Calculations with PBEsol, run in VASP, can tell us at which biaxial strain in the (001) plane the volume per atom of Hf2Ni3Si4 (Cmce) comes to 13.67 Å³, within a tolerance of 0.03 Å³. Only the following settings can be computed: 0, +1, +2 and +3 %.

Starting at 0 %, the calculation returns 13.15 Å³. It is known that stretching a crystal usually gives it more volume. Because the result obtained so far is too low, the next run uses +1 %, and it yields 13.33 Å³. A straight line through the last two runs reaches the target at about +2.9 %. The nearest available setting is +3 %, which gives 13.68 Å³. This result is within the tolerance, which brings the search to an end.